We look for the pressure at which Mg2ZnC3N6 (C2/m) has a lattice parameter c of 4.65 Å, within 0.02 Å, using r2SCAN calculations in the unnamed plane-wave code. Calculations are available only at the following settings: 0, 4, 8 and 16 GPa.

Starting at 4 GPa, the run gives 5.03 Å.

The value so far is too high. Since pressure usually shortens the lattice parameters, the next run moves to 8 GPa, which gives 4.80 Å.

Moving further in the same direction, to 16 GPa, gives 4.65 Å.

The result is close enough to the target of 4.65 Å, and the search stops here.

For reference, the runs are repeated below in the sequence in which they were performed.

| pressure (GPa) | c (Å) |
|---|---|
| 4 | 5.03 |
| 8 | 4.80 |
| 16 | 4.65 |